For AgBr (zinc blende), runs with r2SCAN in the unnamed code were used to locate the share of Br replaced by Cl that gives a volume per atom of 26.728 Å³ ± 0.200 Å³. Results exist for the settings 0, 25, 50, 75 and 100 % only. Intermediate settings were not computed.

A first calculation at 50 % gives 28.583 Å³.
The value is too high, and a single point does not indicate the direction of change. A second run at 0 % gives 30.450 Å³.
From the last two points, a linear estimate puts the target at roughly 100 %. The nearest setting is 100 %, where the result is 26.832 Å³.
This is within the tolerance, and the search ends here.